# Tuning the strain along [001] under uniaxial stress to reach a chosen volume per atom in Ba4Mg2In2Si3Ge (Fmm2)

Take Ba4Mg2In2Si3Ge (Fmm2). We change its strain along [001] under uniaxial stress until the volume per atom is 29.697 Å³, within 0.020 Å³. The calculations are PBEsol, done in the unnamed code. The catch is that runs exist for -1, -0.5, 0, +0.5 and +1 % and for nothing in between.

The search begins at 0 %, which gives 29.775 Å³.

Right now we are too high. From physics, stretching a crystal usually gives it more volume. So the next run should use -0.5 %. That run gives 29.698 Å³.

So -0.5 % is our answer. Its value of 29.698 Å³ lies within the tolerance. That took two runs.